At which share of K replaced by W does the lattice parameter a of K (bcc) come to 3.253 Å, within 0.040 Å? Calculations with PBEsol in Quantum ESPRESSO answer this. Runs are available only at the following settings: 0, 50, 75 and 100 %.

The search starts at 50 %, which gives 3.589 Å. With the value too high and no direction yet known, the next setting is 0 %. Result: 5.209 Å. Reversing direction, the run at 100 % gives 3.152 Å. Since the target falls between the values at 50 % and 100 %, 75 % is chosen next. Result: 3.253 Å. The result meets the target of 3.253 Å within tolerance. The search ends after four runs.

All runs described above are listed below in the order in which they were made.

| share replaced (%) | a (Å) |
|---|---|
| 50 | 3.589 |
| 0 | 5.209 |
| 100 | 3.152 |
| 75 | 3.253 |